Out of 11 crystals that contain lead, which one has a volume per atom of 30.3 Å³ (within 0.7 Å³)? To find out, we calculated the volume per atom for the candidates one after the other, using PBEsol in VASP 6.6.1. To guide the search, the table shows the known mean atomic mass of each candidate.

```
candidate           mean atomic mass (u)
Pb4Se3S (Pmm2)                       137
Si2Ge2PbC (Imm2)                      70
ScPb2SbO6 (Fm-3m)                     68
ZnPb3Te4 (R-3m)                      150
SrCaPb2Se6 (I-42m)                   102
CaZrHfPbO6 (I-4)                      61
LaSnPb2 (P4/mmm)                     168
MgZrHfPbO6 (I-4)                      60
CsAgPb2I6 (P4/mmm)                   142
SrZr2PbO6 (P4/mmm)                    57
PbZrO3 (Amm2)                         69
```

For crystals that contain lead, a higher mean atomic mass usually goes along with a larger volume per atom, based on earlier results. This helped us choose the next candidate.

For SrZr2PbO6, our first candidate, we get a volume per atom of 14.2 Å³. That falls short of the target. Moving to a higher mean atomic mass, we tried Pb4Se3S at 137 u, which gives 27.8 Å³. Following a straight line through the last two points, the target should be at a mean atomic mass of roughly 152 u. ZnPb3Te4 (150 u) is the closest remaining candidate, and it gives 30.5 Å³. That is close enough, so this is the one.